For GaInTeSe (Cm), the biaxial strain in the (100) plane is varied until the calculated mean nearest-neighbour distance equals 2.819 Å within 0.001 Å. All runs use PBEsol in VASP. Calculations are available only at the settings -1.5, -1, -0.5 and 0 %.

The search begins at 0 %, where the result is 2.813 Å. The result of the first run, made at an end of the range, is too low. Only settings on one side are left, and -0.5 % comes next, giving 2.819 Å. The result falls within the tolerance, which ends the search after two runs.